Finding the pressure that gives KGeAsCl2 (P-6m2) a chosen volume per atom

This section searches for the pressure that brings the volume per atom of KGeAsCl2 (P-6m2) to 28.024 Å³, to within 0.200 Å³, using LAK calculations in VASP 6.6.1. The choice is limited to 0, 1.5, 3 and 4.5 GPa, since these are the only settings at which runs can be made.

Starting at 0 GPa, the calculation gives 29.257 Å³.

Here the value is too high, and pressure lowers the volume per atom. This points to 1.5 GPa as the next setting, which yields 27.982 Å³. The result lies within the tolerance, and the search stops here.